For 10 crystals that contain germanium, the band gap is computed candidate by candidate with PBEsol0 in VASP until one reaches 2.02 eV within 0.20 eV. Input structures were relaxed with PBEsol in a separate step.

For guidance, the already known mean atomic mass of the candidates is tabulated below.

| candidate | structure | mean atomic mass (u) |
|---|---|---|
| Ge3N4 | P31c | 39.1 |
| SiGeO4 | P2_1 | 27.5 |
| Si3GeAs4SeO | P1 | 55.2 |
| Si5Ge | P2/m | 35.5 |
| Ge2SnO6 | C2 | 40.0 |
| TiGe2SnO6 | P4/mmm | 40.8 |
| MgGeO3 | R-3 | 29.0 |
| ZrHf2Si2GeN8 | C2 | 49.2 |
| HfSiGeN4 | I2_12_12_1 | 47.9 |
| Si3GeSeN4O | P1 | 30.8 |

For crystals that contain germanium, a smaller band gap is mostly found together with a higher mean atomic mass, according to earlier results. Candidates are chosen accordingly.

1. The search starts with Ge3N4: 4.49 eV.
2. Since the result is too high, the next candidate has a higher mean atomic mass. ZrHf2Si2GeN8, with 49.2 u, gives 3.50 eV.
3. This is above the target, so the next candidate has a higher mean atomic mass: Si3GeAs4SeO, with a mean atomic mass of 55.2 u. It gives 1.57 eV.

The search concludes with a negative result. From the values obtained and the guiding rule, the mean atomic mass of the sought crystal is bounded by 49.2 u and 55.2 u. No untried candidate falls between these bounds. The closest result, 1.57 eV, was obtained for Si3GeAs4SeO, after three runs in total.